Calculations with r2SCAN in VASP determine at which biaxial strain in the (001) plane the mean nearest-neighbour distance of TaNb2B2 (P4/mbm) comes to 2.258 Å within 0.003 Å. The available settings are limited to 0, +1.5, +3 and +4.5 %.

We start at 0 % and obtain 2.235 Å. So far the result is too low. From physics, stretching a crystal usually moves its atoms apart. This points to +1.5 %, and the run gives 2.257 Å. This satisfies the tolerance, and the search concludes.